### A target ionisation energy among films that contain oxygen

Among 11 films that contain oxygen, we look for one with an ionisation energy of 9.54 eV within 0.10 eV, calculating the ionisation energy with PBE0@PBE in GPAW for one candidate at a time. A relaxation with PBEsol provides the crystal structures used here. The following table shows the band gap of each candidate, taken from earlier calculations.

```
candidate       crystal structure                    film  band gap (eV)
GaInO3(0001)                  R-3                  18.8 Å            4.0
Li4TaAlO6(010)               Amm2                  10.3 Å            5.9
GeSnO4(100)               P-42_1m                   6.9 Å            4.1
TaAlO4(001)                  C2/m                  12.3 Å            6.5
Mg2ZnGeO4(110)                  –  8 Å, Ge at the surface            3.7
LaYO3(11-20)                 P3m1                   3.8 Å            5.0
HfSiO4(110)              I4_1/amd                   4.6 Å            6.6
Hf3SiO8(100)                 Cmmm                   9.9 Å            4.5
WPbO4(001)                 I4_1/a                   9.0 Å            5.1
MgWO4(110)               I4_1/amd                   9.5 Å            6.4
MgZn2O3(010)                 Imm2                  19.4 Å            4.0
```

Earlier results establish a rule that holds for films that contain oxygen: the band gap and the ionisation energy mostly rise together. This rule steers the search.

1. We begin with Mg2ZnGeO4(110), which gives 5.46 eV.
2. Since the result is too low, the next candidate has a larger band gap. We choose TaAlO4(001) (6.5 eV) and obtain 8.52 eV.
3. The value falls short of the target, so we move to HfSiO4(110), whose band gap of 6.6 eV is larger. It gives 9.51 eV.

This crystal is the one the search looks for, so it ends here.